Among 13 crystals that contain magnesium, a crystal with a volume per atom of 10.19 Å³ (tolerance 0.60 Å³) is sought. Each candidate is calculated separately with PBE in SIESTA. Each candidate is listed with its mean atomic mass, which does not need to be calculated.

```
candidate           mean atomic mass (u)
Sr2MgBiO6 (Fm-3m)                   50.5
MgZn2SnO4 (P-42m)                   42.2
MgCdNF (P3m1)                       42.4
MgZnCd2O4 (Cm)                      47.3
MgIn3 (R-3m)                        92.2
MgCdO2 (R-3m)                       42.2
MgAl2Se4 (spinel)                   56.3
Mg2Cd2Te3Se (Fmm2)                  91.9
Mg3ZnO4 (R-3m)                      25.3
Mg5In (P-62m)                       39.4
Mg3Cd2O5 (R-3m)                     37.8
MgTiO3 (I4/mcm)                     24.0
MgSnSe2 (R-3m)                      75.2
```

In earlier results for crystals that contain magnesium, crystals with a higher mean atomic mass mostly also had a larger volume per atom, and this is used to direct the search.

The search begins with MgSnSe2, which gives 25.08 Å³. To lower the result, MgTiO3 is chosen, whose mean atomic mass is lower (24.0 u). Its value is 10.70 Å³. This crystal meets the criterion, which concludes the search.